Among 13 films that contain bismuth, a crystal with an electron affinity of 1.661 eV, within 0.080 eV, was sought. Candidates were calculated one after another with r2SCAN in VASP. Structural relaxation had been carried out earlier with a different method, PBEsol.

Before the search, the band gap of each candidate was known from earlier calculations. The values were these.

```
candidate,crystal structure,film,band gap (eV)
Li3LaBi2(10-10),P-3m1,16.2 Å,0.321
BiSbTe4(010),C2/m,9.2 Å,0.210
KBiS2(11-20),–,"10 Å, K at the surface",1.468
Bi2O3(0001),R-3c,6.9 Å,2.453
KMg3In2Bi3(100),–,"7 Å, In at the surface",0.326
Sc2BiBrO4(101),–,"7 Å, O at the surface",3.239
GaBi(110),zinc blende,9.0 Å,0.217
Bi2Sb2Te3S3(010),Cm,4.1 Å,1.698
K3Ag2Bi5S10(11-20),–,"10 Å, Ag at the surface",1.026
BaLiBi(11-20),P-6m2,9.7 Å,0.398
Rh4BiAs3Te4(001),–,"12 Å, Bi at the surface",0.180
BiSbTe2S(010),Pm,14.7 Å,0.689
Bi4Te3S3(010),Cm,8.4 Å,1.119
```

The choice of candidates followed earlier results for films that contain bismuth, in which a larger band gap mostly came with a smaller electron affinity.

The first candidate, BiSbTe2S(010), gave an electron affinity of 4.297 eV. The result exceeded the target, and Bi2O3(0001), whose band gap was 2.453 eV, was chosen for its larger band gap. It gave 1.707 eV. This crystal was the one sought, and no further candidates were examined.